Search among 13 films that contain gallium for a surface energy of 0.58 J/m², tolerance 0.04 J/m². Each candidate run separately with PET-MAD-S 1.6+D3(BJ) in UPET.

Earlier calculations give the mean nearest-neighbour distance of each candidate. They are listed below.

| candidate | crystal structure | film | mean nearest-neighbour distance (Å) |
|---|---|---|---|
| AlGa2SbP2(11-20) | P3m1 | 8.1 Å | 2.3887 |
| Ga2O3(0001) | R-3c | 13.5 Å | 1.8852 |
| GaInSb2(11-20) | R3m | 9.1 Å | 2.6820 |
| GaInN2(11-20) | P3m1 | 8.4 Å | 1.9539 |
| GaP(110) | zinc blende | 11.5 Å | 2.3288 |
| GaSb(110) | zinc blende | 8.8 Å | 2.6336 |
| GaCuS2(110) | I-42d | 7.6 Å | 2.2271 |
| GaAlAs2(010) | Cm | 9.9 Å | 2.4270 |
| Ga2S3(11-20) | R-3c | 6.2 Å | 2.2878 |
| AlGa2As3(010) | Cmc2_1 | 3.5 Å | 2.3995 |
| Al4GaAsP4(11-20) | R3m | 3.9 Å | 2.2992 |
| GaN(10-10) | wurtzite | 11.2 Å | 1.8877 |
| Ga2InSbAs2(11-20) | P3m1 | 8.5 Å | 2.5166 |

Among films that contain gallium, earlier results link a larger mean nearest-neighbour distance to a lower surface energy in most cases. The choice follows this.

Run 1 is GaP(110). Its surface energy comes out at 1.05 J/m². The value is too high. With a larger mean nearest-neighbour distance of 2.6336 Å, GaSb(110) is next and gives 0.69 J/m². Too high. Next comes GaInSb2(11-20), whose mean nearest-neighbour distance is larger at 2.6820 Å. Its result is 0.59 J/m². This is the one. We stop here.